**Dependence of the volume per atom of SiGe7 (P3m1) on strain along [11-20] under uniaxial stress**

The question is at which strain along [11-20] under uniaxial stress the volume per atom of SiGe7 (P3m1) comes to 21.976 Å³ to within 0.010 Å³. It is answered by calculations with Tersoff in LAMMPS. Only the settings -2.25, -1.5, -0.75 and 0 % are available for the calculations.

First setting: 0 %. Result: 22.278 Å³. At this stage the result is too high, and stretching a crystal usually gives it more volume. Setting -0.75 % is therefore run next. It gives 22.177 Å³.

The last two runs, joined by a straight line, place the target at about -2.24 %. At -2.25 %, the nearest setting available, the result is 21.982 Å³. With this result inside the tolerance, the search is concluded.